The maximum zone-centre phonon frequency without LO shift of 10 crystals that contain zinc is computed candidate by candidate at the PET-MAD-S 1.6+D3(BJ) level in UPET 0.3.1 until a value of 182.83 cm⁻¹ within 10.00 cm⁻¹ is obtained. For each candidate, the volume per atom obtained in earlier calculations is summarised in the table below.

| candidate | volume per atom (Å³) |
|---|---|
| ZnInAsSe (R3m) | 25.381 |
| ZnAl2P2I2 (Fmm2) | 26.919 |
| ZnCd4Te4Se (I-4m2) | 31.895 |
| MgZnH2F2 (Cmmm) | 10.374 |
| MgZnCl4 (P-4m2) | 24.589 |
| ZnCdO2 (R3m) | 13.708 |
| ZnSnSe2 (R3m) | 27.298 |
| Zn2TeSe (P3m1) | 25.162 |
| ZnHgSeS (R3m) | 23.876 |
| Zn4Te3Se (R3m) | 26.543 |

The choice of candidates is guided by earlier results for crystals that contain zinc, in which those with a larger volume per atom mostly show a lower maximum zone-centre phonon frequency without LO shift.

Calculation of the first candidate, Zn2TeSe, gives 213.75 cm⁻¹. A larger volume per atom is sought next because the value is too high, and Zn4Te3Se, with a volume per atom of 26.543 Å³, gives 222.81 cm⁻¹. The value obtained for Zn4Te3Se does not follow the expected trend, suggesting that factors other than volume per atom play a role. Further candidates are calculated. A larger volume per atom is sought next because the value is too high, and ZnSnSe2, with a volume per atom of 27.298 Å³, gives 252.87 cm⁻¹. Contrary to expectation, the result for ZnSnSe2 departs further from the target. The volume per atom thus provides only a partial guide, and the search goes on. As the result is too high, ZnCd4Te4Se is calculated next, its volume per atom of 31.895 Å³ being larger. It yields 188.47 cm⁻¹. This crystal is therefore the one sought, and the search was ended after four runs.